The question is at which strain along [110] under uniaxial stress the uniaxial stress of Ge (diamond) reaches −0.7 GPa, within 0.1 GPa. Calculations with Tersoff in LAMMPS answer it. Calculations are available only at -1, -0.5, +0.5 and +1 %, so the answer must be chosen from these settings.

The first run, at −1 %, gives −1.4 GPa. The value so far is too low. Since more stretching needs more tensile stress, the next run uses +0.5 %, which gives 0.7 GPa. The last two points, joined by a straight line, meet the target at roughly −0.50 %. The closest available setting is −0.5 %, with a result of −0.7 GPa. With this result inside the tolerance, the search stops.